**Adjustment of the minimum optical phonon frequency of AlNi (CsCl type) by variation of the biaxial strain in the (001) plane**

It is to be determined at which biaxial strain in the (001) plane a minimum optical phonon frequency of 320 cm⁻¹ ± 1 cm⁻¹ is obtained for AlNi (CsCl type). EAM calculations are run in LAMMPS for this. The runs are restricted to -1.5, -0.75, +0.75 and +1.5 %.

The search is started at −1.5 %, where 325 cm⁻¹ results. Too high a value was returned by the first run, made at an extreme setting. This left settings on a single side, of which −0.75 % was taken next. It gave 324 cm⁻¹. From a straight line through the last two results, the target is expected near +2.25 %. The run is made at +1.5 % and gives 316 cm⁻¹. A straight line through the last two runs reaches the target at about +0.38 %. The nearest available setting, +0.75 %, gives 320 cm⁻¹. The target of 320 cm⁻¹ is reached within the tolerance. No further settings were tried.

The table below lists every run described above, in the order in which it was performed.

| strain (%) | min. optical phonon at Γ (cm⁻¹) |
|---|---|
| −1.5 | 325 |
| −0.75 | 324 |
| 1.5 | 316 |
| 0.75 | 320 |